Find one of 10 crystals of space group P4mm that contain oxygen whose minimum direct gap is 3.454 eV, within 0.080 eV. You compute the candidates one after another using PBE in VASP 6.6.1. For each candidate we already know the formation energy from previous calculations, as the table shows.

| candidate | formation energy (eV/atom) |
|---|---|
| Ta3NbO10 | −2.71 |
| NaTi2BiO6 | −2.45 |
| PbZrO3 | −2.50 |
| CaZrO3 | −3.22 |
| BaZrHfPbO6 | −2.92 |
| SrSn2PbO6 | −1.77 |
| PbTiO3 | −2.34 |
| ZrTiGe2O6 | −2.24 |
| HfSnPb2O6 | −1.99 |
| SrZrO3 | −3.28 |

We pick candidates with a simple rule that holds for crystals of space group P4mm that contain oxygen: a higher formation energy usually comes with a smaller minimum direct gap.

HfSnPb2O6 comes first, with a minimum direct gap of 2.553 eV. The value is too low. Next is NaTi2BiO6, whose formation energy of −2.45 eV/atom is lower, and the result is 2.419 eV. The result for NaTi2BiO6 moves away from the target, against the rule of thumb, so the formation energy is not all that counts. The search continues. Since the value falls short of the target, BaZrHfPbO6 comes next, with a lower formation energy of −2.92 eV/atom. It gives 3.504 eV. With 3.504 eV, BaZrHfPbO6 is close enough to 3.454 eV, and you stop after three runs.